## Locating the biaxial strain in the (001) plane at which MgZn3O4 (Cc) reaches a set density

Target: a density of 4.923 g/cm³ for MgZn3O4 (Cc), give or take 0.007 g/cm³. The setting to find is the biaxial strain in the (001) plane. Calculations are done with PET-OMat-S in UPET 0.3.1. The available settings are -3, -2, -1 and 0 %. There are no runs at any other setting.

We start at -2 %. That gives 4.874 g/cm³. Current value: too low. The physics says that stretching a crystal usually lowers its density, so the next setting is -3 %, and it yields 4.923 g/cm³. That is within the tolerance, so the search stops here.